### Dependence of the effective hole mass of CaLi2SiO4 (I-42m) on pressure

Calculations with SCAN, performed in VASP, were used to establish at which pressure the effective hole mass of CaLi2SiO4 (I-42m) came to 2.02 mₑ within a tolerance of 0.02 mₑ. The atomic positions and cell shapes were taken from an earlier relaxation with PBEsol. Only the settings 0, 2.5, 5, 7.5 and 10 GPa were accessible to the calculations.

The search began at 0 GPa, where the result was 2.18 mₑ. Because the opening run sat at an extreme of the range and its result exceeded the target, the search continued from the one side left open. Setting 5 GPa was tried next and yielded 1.92 mₑ. A linear estimate from the last two runs placed the target near 3.1 GPa. The run was made at the closest available setting, 2.5 GPa, and gave 2.03 mₑ. As this was within the tolerance, the search stopped at that point.